Target: a mean nearest-neighbour distance of 2.553 Å for W2MoSi6 (C222), within 0.001 Å. I vary the biaxial strain in the (001) plane and calculate with PBEsol, using GPAW. I have no settings other than 0, +1, +2 and +3 % to work with.

Starting point 0 %. Result: 2.558 Å.
Since the first run sat at an extreme setting and gave too high a value, only one direction is left to search. The next run used +2 %. It gave 2.548 Å.
The last two points, joined by a straight line, put the target near +1.0 %. Closest available: +1 %. It gives 2.553 Å.
This result is within the tolerance, so no further runs are needed.